Target: a band gap of 3.15 eV, within 0.20 eV, among 11 crystals of three elements. Candidates were calculated one by one with PBE0 in VASP. Before the calculations, the structures were relaxed using r2SCAN.

The table lists the known mean atomic mass of every candidate.

\begin{tabular}{lrr}
\hline
candidate & structure & mean atomic mass (u) \\
\hline
AlAuS2 & P6\_3/mmc & 72 \\
Al7As6P & R3 & 48 \\
HfTiO4 & Cm & 48 \\
CsTaSe3 & P6\_3mc & 110 \\
Cd2TeSe & R3m & 108 \\
AlIn2Sb3 & I-4m2 & 104 \\
Sc3AlN4 & C2/m & 27 \\
SiGeO4 & P321 & 27 \\
Rb3Mo2Cl9 & P6\_3/mmc & 55 \\
YSc4N5 & C2/m & 34 \\
Ca5Ga2As6 & Pbam & 61 \\
\hline
\end{tabular}

Going by earlier results for crystals of three elements, candidates with a higher mean atomic mass should mostly have a smaller band gap, so the choice is made on that basis.

1. Starting with AlIn2Sb3, we obtain 1.44 eV.
2. Too low. A lower mean atomic mass should help, so AlAuS2 (72 u) comes next, giving 3.15 eV.

This crystal matches the target of 3.15 eV, and the search stops.